### Pressure required for a given change in volume per atom of ZrTiSiGe (Pm)

The task is to determine the pressure at which the change in volume per atom of ZrTiSiGe (Pm) reaches -3.605 %, within 0.200 %. This is addressed by calculations with LDA in GPAW. Only the following settings can be evaluated: 3, 6, 9 and 12 GPa.

The search begins at 12 GPa, which gives -6.599 %. With the first run at the limit of the range giving too low a value, the remaining settings all lie on one side of it. Of these, 9 GPa is taken next. The result is -5.151 %. Drawing a straight line through the two most recent results gives an estimate of about 5.8 GPa. At 6 GPa, the nearest setting available, the value is -3.584 %. The result agrees with the target of -3.605 % within the tolerance, so no further runs are needed.

The table below lists each run described above, in the order performed.

```
pressure (GPa)  change in volume (%)
12                            -6.599
9                             -5.151
6                             -3.584
```